The aim is to find, among 16 crystals that contain tin, a crystal whose maximum zone-centre phonon frequency without LO shift is 819.2 cm⁻¹ to within 30.0 cm⁻¹. The maximum zone-centre phonon frequency without LO shift was computed with PET-MAD-S 1.6 in UPET 0.3.1, one candidate at a time.

The table below gives the mean nearest-neighbour distance for each candidate, as obtained in earlier calculations.

| candidate | structure | mean nearest-neighbour distance (Å) |
|---|---|---|
| Nb3GeSnC3 | Pm | 2.1501 |
| CuAuSn2 | R-3 | 2.6327 |
| Cu3AuSn4 | C2 | 2.6009 |
| Mg3SnTe2Se2 | Pmmm | 2.8731 |
| NaCuSnN2 | P-4m2 | 2.2337 |
| Si6SnC9 | P3m1 | 1.8185 |
| Si2GeSnO8 | C2/m | 1.8196 |
| Sn2NClF4 | Pmmm | 2.1040 |
| Ag2PdSn | Heusler | 2.8516 |
| SnPbBi2 | P-6m2 | 3.0705 |
| Sr3Zr3Sn2C2 | P-4m2 | 2.5825 |
| Ti2MoSnS8 | C2/m | 2.4388 |
| Cu5AgSn2 | Pm | 2.6462 |
| GaAg6Sn | Pmm2 | 2.8858 |
| ZrTi2Zn2Sn2 | Fmmm | 2.7262 |
| Ru4GeSn3 | R3 | 2.5550 |

The choice is guided by earlier results for crystals that contain tin: those with a larger mean nearest-neighbour distance mostly have a lower maximum zone-centre phonon frequency without LO shift.

A first calculation for Ru4GeSn3 gives 246.2 cm⁻¹.

This is below the target, so we turned to Si6SnC9, whose mean nearest-neighbour distance of 1.8185 Å is smaller. Its result is 1239.3 cm⁻¹.

A linear estimate from the last two results places the target near a mean nearest-neighbour distance of 2.1301 Å. The closest remaining candidate is Nb3GeSnC3, at 2.1501 Å, which gives 734.5 cm⁻¹.

A straight line through the last two results puts the target at a mean nearest-neighbour distance of about 2.0945 Å. Of the candidates left, Sn2NClF4 comes nearest (2.1040 Å), and it gives 822.7 cm⁻¹.

This crystal therefore meets the requirement, and no further candidates need to be calculated.